### Identifying a crystal with a specified substitution energy among sulfur-doped crystals

Which of 11 sulfur-doped crystals has a substitution energy of 2.3 eV, within 0.2 eV? Candidates are calculated one at a time with r2SCAN in the unnamed code. For each candidate, the change in volume per atom is already known from earlier calculations and is shown in the table.

| candidate | crystal structure | defect | change in volume (%) |
|---|---|---|---|
| CdCuAgSnSe4 | I-4 | S-doped, cell of 40 atoms | −0.7 |
| Al2PN | C222 | S-doped, +0.8% biaxial strain in the (110) plane, cell of 32 atoms | −0.4 |
| GaCuSe2 | I-42d | S-doped, cell of 32 atoms | −1.0 |
| Zr5Sn2C3 | R-3m | S-doped, cell of 30 atoms | 1.9 |
| GaAlP2 | R3m | S-doped, cell of 28 atoms | 0.4 |
| Sr2Ti2Sb2OF2 | I4/mmm | S-doped, cell of 36 atoms | −1.6 |
| YCuO2 | R-3m | S-doped, cell of 52 atoms | 1.6 |
| Ba2LaTaO6 | R-3 | S-doped, cell of 30 atoms | 3.4 |
| Y3SnC | Pm-3m | S-doped, cell of 35 atoms | 2.2 |
| Ti2CN | R-3m | S-doped, cell of 28 atoms | 4.0 |
| ScInN2 | P4/mmm | S-doped, cell of 32 atoms | 3.5 |

Among sulfur-doped crystals, a larger change in volume per atom has mostly gone together with a higher substitution energy in earlier results, and the choice was made accordingly.

Starting with S-doped Al2PN, the calculated substitution energy is −1.2 eV. Because the result is too low, S-doped Ti2CN is calculated next, as its change in volume per atom of 4.0 % is larger. It gives 2.3 eV. The search ends here, as this crystal fits the target. In total, two runs were made.